Using CP2K with PBE, we search for the pressure that brings the density of TaSbO5 (I4mm) to 4.98 g/cm³ within 0.02 g/cm³. Calculations are available only at 0, 2.5, 5 and 7.5 GPa.

The first run, at 0 GPa, gives 4.76 g/cm³. Because pressure raises the density, a value that is too low points to 5 GPa. It gives 4.98 g/cm³. With this result within tolerance, the search for 4.98 g/cm³ ends.